Goal: find among 11 crystals that contain cobalt one with a volume per atom of 14.105 Å³ within 0.300 Å³. Candidates are calculated one after another using PET-OMat-S in UPET. Each candidate's mean atomic mass is known in advance:

\begin{tabular}{lr}
\hline
candidate & mean atomic mass (u) \\
\hline
TiCoNi2Si8 (Cmmm) & 37 \\
Co2CuAgSn4 (P2/m) & 96 \\
KCo2Hg9 (P6/mmm) & 164 \\
Co2PdPtSi4 (Pm) & 66 \\
Zr6Al2Co (P-62m) & 73 \\
Nb4Co4NiRu (P4/mmm) & 77 \\
Fe2Co3Ni2Pt (Fmm2) & 75 \\
Co2P (antifluorite) & 50 \\
CoCu3 (Pmmm) & 62 \\
MnCr3Co4Ge4 (C2/m) & 61 \\
CoNi2Pd (P-6m2) & 71 \\
\hline
\end{tabular}

The search relies on earlier results for crystals that contain cobalt. In these, the volume per atom is mostly larger where the mean atomic mass is higher.

Starting candidate: Zr6Al2Co, with 20.240 Å³. Too high. So the next pick has a lower mean atomic mass. TiCoNi2Si8, with 37 u, gives 14.157 Å³. The target was 14.105 Å³. This crystal meets it. No further candidates are needed.